The task is to find the share of P replaced by Sb for which the maximum zone-centre vibration frequency of BP (zinc blende) equals 784.82 cm⁻¹, allowing 9.00 cm⁻¹. Runs are done with PBEsol in VASP 6.6.1. The available settings are 0, 25, 50, 75 and 100 %. No runs are possible between or beyond them.

Starting at 0 % gives 810.11 cm⁻¹.

An end setting was used first and its value is too high. Only one side is left to search, and 25 % comes next, with 787.77 cm⁻¹.

This is close enough to 784.82 cm⁻¹, so the search ends here, after two runs.